Here we have 12 crystals of three elements, and we want the one whose band gap is 1.319 eV, within 0.200 eV. We'll compute band gap candidate by candidate with PBEsol+U in VASP. Before any of this, the crystal structures were relaxed using PBEsol.

Here's the mean atomic mass of each candidate, which we already know:

| candidate | structure | mean atomic mass (u) |
|---|---|---|
| TaCuO3 | R-3c | 58 |
| MgCoO2 | Pmn2_1 | 29 |
| La2Ti2O7 | Fd-3m | 44 |
| MgZn3O4 | P3m1 | 36 |
| FeHO2 | C2/c | 22 |
| NbCoO4 | C2/m | 36 |
| InAgO | Cmme | 80 |
| Ba2CuO3 | Immm | 64 |
| AlNiF5 | Immm | 26 |
| Y2Ti2O7 | Fd-3m | 35 |
| KZnF3 | cubic perovskite | 32 |
| MgTiO3 | Imma | 24 |

Here's a helpful pattern: among crystals of three elements, the mean atomic mass and the band gap tend to move in opposite directions. A higher mean atomic mass mostly means a smaller band gap.

Our first calculation is for La2Ti2O7, and it gives 3.487 eV. Too high. Next is Ba2CuO3, whose mean atomic mass is higher at 64 u, and it gives 0.000 eV. The linear estimate from the last two results says mean atomic mass should be about 56 u. We take TaCuO3, with 58 u, the closest left, and get 1.232 eV. This crystal fits, and the search ends after three runs.